**Finding the biaxial strain in the (010) plane that gives Sb2Se3 (Pnma) a chosen minimum direct gap**

The aim here is a minimum direct gap of 1.07 eV for Sb2Se3 (Pnma), to within 0.01 eV, by adjusting the biaxial strain in the (010) plane. Each trial is a calculation with r2SCAN+D4 in VASP. The atomic positions and cell shapes come from an earlier relaxation with HSE06+D3, a different method from the one used for the values themselves. Only the following settings can be computed: -3, -2, -1 and 0 %.

The search opens at 0 %, with a result of 1.15 eV. The first run already used a setting at one end of the available range, and its result came out too high. That leaves only settings on one side to try, so the next run uses −1 %. It gives 1.11 eV. A straight line through the last two runs reaches the target at about −2.0 %. The nearest available setting is −2 %, which gives 1.07 eV. This is close enough to the target of 1.07 eV, so the search stops after three runs.